Which of 14 crystals that contain scandium has a density of 6.3 g/cm³, within 0.3 g/cm³, is examined here with PBE in CP2K, the density being calculated for one candidate at a time.

For all candidates the mean atomic mass is available beforehand, as given below.

```
candidate,structure,mean atomic mass (u)
ScInN2,P-4m2,47
Sc2GaInO6,P-3m1,37
LaScSn,I4/mmm,101
ScGaO3,Cm,33
ScTaMo2,P2/m,104
ScIn3O6,R3,49
Sc2Si2O7,C2/m,23
ScAlO3,C2/m,24
Sr2ScTaO6,P4/mmm,50
ScGa6InN8,R-3m,43
Sc2GaInN4,P3m1,41
ScTaO4,P2_1,48
Ca2ScTaO6,Pmm2,40
ScTaGePb3,C2,153
```

Earlier results for crystals that contain scandium show that those with a higher mean atomic mass mostly have a higher density. This trend was used to guide the choice of candidates.

The first crystal examined is Sc2GaInN4, and its density is 4.8 g/cm³. To raise the result, a crystal with a higher mean atomic mass is selected: Sr2ScTaO6 (50 u). Its calculation yields 6.1 g/cm³. With 6.1 g/cm³, Sr2ScTaO6 meets the target, after two runs in total.